**Finding the biaxial strain in the (010) plane at which Al2Ga2InSb5 (Cm) has a given density**

Find the biaxial strain in the (010) plane for which the density of Al2Ga2InSb5 (Cm) equals 5.039 g/cm³, within 0.008 g/cm³. The calculations use PET-OMAD-S and run in UPET 0.3.1. The allowed settings are 0, +0.8, +1.6 and +2.4 %. We cannot run a calculation at any other setting.

Start with +1.6 %. The calculation returns 4.984 g/cm³. We have a value that is too low. It is known that stretching a crystal usually lowers its density. This points to +0.8 % as the next setting. That run gives 5.040 g/cm³. Done. The setting +0.8 % gives 5.040 g/cm³, which meets the target of 5.039 g/cm³. Between the runs, interpolation puts the exact value of 5.039 g/cm³ at about +0.814 %.